Finding a crystal with a chosen formation energy among crystals that contain niobium

This search goes through 12 crystals that contain niobium to find one with a formation energy of -0.51 eV/atom within 0.10 eV/atom. The calculations use PBE in GPAW, one crystal at a time. Earlier calculations provide the mean nearest-neighbour distance for every candidate, as summarised below.

| candidate | structure | mean nearest-neighbour distance (Å) |
|---|---|---|
| Nb5Sn3 | I4/mcm | 2.82 |
| Ta2Nb | P-3m1 | 2.85 |
| ZrHf2NbO8 | Pmm2 | 2.07 |
| Ta2NbVSi2 | P3m1 | 2.53 |
| ZrNbO4 | P-4m2 | 2.05 |
| NbW2Si5Ge | Cm | 2.65 |
| NbVW2Si4Ge4 | Pmma | 2.64 |
| NbSi3C4 | P3m1 | 1.93 |
| NbCoNiRu | Pmmm | 2.64 |
| CaNb2Sn3O9 | P-3m1 | 2.10 |
| TaNb3C2N2 | C2/m | 2.20 |
| HfNbSiC | R3m | 2.36 |

The choice of candidates is guided by earlier results for crystals that contain niobium, in which a larger mean nearest-neighbour distance mostly came with a higher formation energy. A first calculation, for ZrHf2NbO8, yields -3.13 eV/atom. Since the value is too low, the next candidate is Nb5Sn3, with a larger mean nearest-neighbour distance of 2.82 Å. Its result is -0.07 eV/atom. From a linear estimate through the last two results, the target lies near a mean nearest-neighbour distance of 2.71 Å. The closest remaining candidate is NbW2Si5Ge, at 2.65 Å, which gives -0.32 eV/atom. A straight line through the last two results places the target at a mean nearest-neighbour distance of about 2.52 Å. The closest remaining candidate is Ta2NbVSi2 (2.53 Å), which gives 0.02 eV/atom. The result for Ta2NbVSi2 moved away from the target, against the rule of thumb. The mean nearest-neighbour distance is evidently not all that counts, and the search continues. Since the value is too high, the next candidate is HfNbSiC, with a smaller mean nearest-neighbour distance of 2.36 Å. Its result is -0.58 eV/atom. This crystal therefore meets the requirement, which completes the search.